Finding a crystal with a target density among crystals of space group P-6 that contain nitrogen

Which of the 8 crystals of space group P-6 that contain nitrogen has a density within 0.30 g/cm³ of 5.68 g/cm³? I calculated the candidates in turn with PBEsol, using VASP 6.6.1. For guidance, the table gives the known mean atomic mass of every candidate.

| candidate | mean atomic mass (u) |
|---|---|
| Hf3Sn3P5N3 | 77.75 |
| TaRuCN | 77.01 |
| Ti3Si3N8 | 24.28 |
| TiNbN2 | 42.20 |
| TaWN2 | 98.20 |
| NbAlN2 | 36.98 |
| Ba3Sr3Mn2N6 | 62.05 |
| TaNb4VN6 | 57.30 |

As a guide, earlier results for crystals of space group P-6 that contain nitrogen suggest that a higher mean atomic mass usually goes with a higher density, and candidates are chosen on that basis.

1. The first candidate is Ba3Sr3Mn2N6, with a calculated density of 5.00 g/cm³.
2. That is too low, so the next candidate should have a higher mean atomic mass: Hf3Sn3P5N3, at 77.75 u. It gave 5.67 g/cm³.

With this result, the crystal sought has been found, after two runs.